For HfTi3P3C (R3m), the strain along [0001] under uniaxial stress giving a density of 6.00 g/cm³ within 0.01 g/cm³ is sought through revPBE calculations in SIESTA. We considered exclusively the values -4.5, -3, -1.5 and 0 %.

At 0 %, the initial calculation yields 5.93 g/cm³. The value so far is too low. Since stretching a crystal usually lowers its density, the next run uses -3 % and gives 6.00 g/cm³. The result agrees with the target of 6.00 g/cm³ within the tolerance, and the search is complete.